The distance to the site's neighbours of Ge2TeSe (sheet) as a function of share of Ge replaced by Li, with a search for a target value

The question is which share of Ge replaced by Li brings the distance to the site's neighbours of Ge2TeSe (sheet) to 2.8133 Å within 0.0060 Å. I calculate this with PET-OMAD-S in UPET. I can give results for 0, 5.56, 12.5 and 25 % only, since these are the settings at which runs are possible.

At 0 %, the first result is 2.6816 Å.

The first run uses the setting at one end of the range and gives a value that is too low. Only settings on one side remain, so 12.5 % comes next. It gives 2.7461 Å.

A straight line through the last two runs reaches the target at about 25.5 %. The nearest available setting is 25 %, which gives 2.8093 Å.

That is close enough to the target of 2.8133 Å, and the search ends here.